Share of Rb replaced by Cs required for a specified formation energy in Rb3AuGe4 (Pmmn)

Target: a formation energy of −0.3077 eV/atom for Rb3AuGe4 (Pmmn), tolerance 0.0030 eV/atom. Variable: share of Rb replaced by Cs. Calculations: LDA in SIESTA. Runs are available only at the following settings: 0, 16.7, 50, 83.3 and 100 %.

Run 1 at 100 %: −0.3735 eV/atom.

Result of the first run, made at an extreme setting: too low. This leaves settings on one side only. 50 % is run next and gives −0.3345 eV/atom.

Drawing a straight line through the last two points puts the target near 16 %. The run at 16.7 %, the closest available setting, gives −0.3184 eV/atom.

The last step went in the right direction but not far enough. The next run is at 0 %, further on. It gives −0.3067 eV/atom.

The result meets the target of −0.3077 eV/atom within tolerance. The search ends after four runs.